# Locating the pressure at which Zr3HfS8 (I-42m) reaches a set lattice parameter c

Using VASP 6.6.1 with PBE, we vary the pressure for Zr3HfS8 (I-42m) until its lattice parameter c comes to 12.84 Å, within 0.01 Å. Calculations can be done at 0, 0.5, 1 and 1.5 GPa only, which sets the resolution of the answer.

A first run at 0 GPa yields 12.88 Å.

The value so far is too high. Since pressure usually shortens the lattice parameters, the next run moves to 0.5 GPa. It gives 12.84 Å.

The result is close enough to 12.84 Å, and no further runs are needed.